### Adjusting biaxial strain in the (001) plane to reach a specified density in Co5NiPd (Cm)

At which biaxial strain in the (001) plane does the density of Co5NiPd (Cm) reach 9.34 g/cm³, within 0.02 g/cm³? Calculations with MACE-MPA-0 in MACE 0.3.16 are used to find it. Only the settings -2, -1, 0, +1 and +2 % are available for runs.

Starting at -1 % gives 9.42 g/cm³. The result so far is too high, and stretching a crystal usually lowers its density. This points to +1 %. Result: 9.24 g/cm³. A straight line through the last two runs reaches the target at about -0.1 %. The nearest available setting is 0 %, which gives 9.33 g/cm³. This is within the tolerance, and the search ends after three runs.

All runs described above are listed below in the order in which they were made.

| strain (%) | density (g/cm³) |
|---|---|
| -1 | 9.42 |
| 1 | 9.24 |
| 0 | 9.33 |